For 11 crystals that contain oxygen, a band gap of 3.69 eV is sought, within 0.20 eV. One candidate at a time is calculated, using BEEF-vdW in VASP 6.6.1.

Earlier work provides formation energy for each candidate, as listed in the following table.

| candidate | formation energy (eV/atom) |
|---|---|
| Lu2Y2O (P4/mmm) | −1.099 |
| HfTiO (P2/m) | −1.736 |
| HfTiGe2O8 (I-4) | −2.420 |
| ZrHfGe2O8 (I-4) | −2.602 |
| Sr2SiO4 (I4/mmm) | −2.860 |
| La2Si2O7 (C2/m) | −3.263 |
| BaBiAsO6 (P312) | −1.592 |
| Ca2ScTaO6 (Fm-3m) | −3.167 |
| LuGaO3 (cubic perovskite) | −2.339 |
| LaYSi2O7 (C2) | −3.292 |
| WO2 (fluorite) | −1.344 |

It has been found for crystals that contain oxygen that, where the formation energy is higher, the band gap is mostly smaller. This guides the search.

For La2Si2O7, taken first, a band gap of 4.46 eV is found. The value is too high. The next candidate, Sr2SiO4, has a higher formation energy (−2.860 eV/atom). For it, 4.20 eV is obtained. The result is too high. A higher formation energy is therefore sought. HfTiGe2O8 is chosen (−2.420 eV/atom), and it gives 2.57 eV. A linear estimate points to a formation energy of about −2.722 eV/atom. Among the remaining crystals, ZrHfGe2O8 is closest (−2.602 eV/atom). For it, 3.95 eV is found. The search ends without a match. From the results so far and the search rule, the wanted crystal should have a formation energy between −2.602 eV/atom and −2.420 eV/atom. No untried candidate falls in this range. The closest result was obtained for ZrHfGe2O8, at 3.95 eV.